Which biaxial strain in the (001) plane gives W (bcc) a volume per atom of 15.131 Å³, to within 0.060 Å³? We find out by calculating with AM05 in VASP. We can only run calculations at -3, -1.5, 0, +1.5 and +3 %, so those are the settings we have to work with.

The first run, at 0 %, gives 15.418 Å³. Right now we are too high. Here the physics helps: stretching a crystal usually gives it more volume. That points us to -3 %, which gives 14.866 Å³. Fitting a straight line to the last two results, we land at roughly -1.6 %. The closest setting is -1.5 %, and there we get 15.138 Å³. This one lands close enough to 15.131 Å³, inside the tolerance, and the search ends.